# Search among crystals of space group R3 for a set minimum direct gap

Using GPAW with HSE06@PBE, we calculate the minimum direct gap of 16 crystals of space group R3 one by one until one comes to 4.71 eV, within 0.20 eV. Structures used here come from earlier relaxations with PBE.

We start from the mean atomic mass of each candidate, already available and shown below.

\begin{tabular}{lr}
\hline
candidate & mean atomic mass (u) \\
\hline
Li2TaPO6 & 32.2 \\
KLiTaNbO6 & 41.6 \\
Al3GaIn4O12 & 40.1 \\
La5AlO9 & 57.7 \\
ZnCdGe2O6 & 41.9 \\
AlGa3O6 & 33.2 \\
AlB5N6 & 13.8 \\
Na2BiSbO6 & 47.3 \\
HfZn2SnO6 & 52.4 \\
MgTeO & 56.0 \\
Si3Ge3N8 & 29.6 \\
NaLiTa2S6 & 58.4 \\
LuAlGa2S6 & 53.4 \\
TaNbH2O6 & 37.2 \\
Zr3Sn3N8 & 53.0 \\
NaTeH6O6F & 18.1 \\
\hline
\end{tabular}

For crystals of space group R3, earlier results link a higher mean atomic mass to a smaller minimum direct gap in most cases. Candidates are picked with this in mind.

Starting with NaLiTa2S6, we obtain 1.93 eV.

To raise the value, the next candidate has a lower mean atomic mass. This is AlGa3O6 at 33.2 u, giving 4.85 eV.

This is within the tolerance, so this crystal is the one sought.